The question addressed here is which strain along [001] under uniaxial stress brings the mean nearest-neighbour distance of K4Sb2O5 (Amm2) to 2.239 Å, to within 0.001 Å, and it is answered by a series of PET-OMat-S calculations with UPET. The setup permits computations at -3.6, -2.4, -1.2 and 0 %, and no further settings are included in the series.

A first calculation at −1.2 % gives a value of 2.248 Å.

As the current result is too high and stretching a crystal usually moves its atoms apart, the search continues on the side this indicates, with −3.6 %. That run gives 2.239 Å. Since this falls inside the tolerance, the search ends, after two runs in total.